The question is at which strain along [111] under uniaxial stress the transverse strain of FeSi (P2_13) reaches 0.378 %, within 0.040 %. Calculations with PBEsol in VASP are used to answer it. Calculations could be carried out only at the following settings: -1.6, -0.8, +0.8 and +1.6 %.

Starting at +1.6 %, the calculation yielded -0.346 %. Given that a crystal that is stretched in one direction usually shrinks across it, a value that is too low indicates on which side the next setting should lie. Accordingly, -0.8 % was chosen and gave 0.180 %. A straight line through the last two runs reaches the target at about -1.70 %. The nearest available setting, -1.6 %, gave 0.366 %. This result falls within the accepted tolerance around the target of 0.378 %. No further setting was tested.